# Search for the pressure that yields a specified change in volume per atom in GaAl3N4 (P-4m2)

The pressure at which the change in volume per atom of GaAl3N4 (P-4m2) reaches -4.32 %, within 0.30 %, is determined from calculations with PBEsol in VASP 6.6.1. Runs can be carried out at 5, 10, 15 and 20 GPa and at no other settings.

The first calculation, at 15 GPa, gives -6.40 %. The result falls short of the target. The direction of change cannot be inferred from one run alone, so a second run is made at 10 GPa. It gives -4.49 %. This is within the tolerance of the target, -4.32 %, and the search was ended after two runs.